Target: a density of 7.526 g/cm³ for SnPbSe2 (R-3m), to within 0.050 g/cm³, by varying the pressure. Calculations were done with PET-OMat-S in UPET. Only 0, 2, 4 and 8 GPa can be used as settings for the runs.

Starting at 2 GPa, we obtain 7.237 g/cm³. Pressure raises the density, as is well established. With the value too low, the search moves to 4 GPa and obtains 7.505 g/cm³. That is within the tolerance of the target, so the search stops here.